For Al2AsP (R3m), the share of P replaced by Sb that gives a mean nearest-neighbour distance of 2.433 Å, within 0.006 Å, is sought with MACE-MPA-0 calculations in MACE. The search is limited to runs at 0, 33.3, 66.7 and 100 %.

Starting at 66.7 % gives 2.464 Å.

This is above the target. To find the direction, a second run follows at 100 %, giving 2.526 Å.

Wrong direction. The next run, at 33.3 % on the other side, gives 2.433 Å.

That is close enough to 2.433 Å, within tolerance, so no further run is made.

Every run described, listed in order:

| share replaced (%) | mean nearest-neighbour distance (Å) |
|---|---|
| 66.7 | 2.464 |
| 100 | 2.526 |
| 33.3 | 2.433 |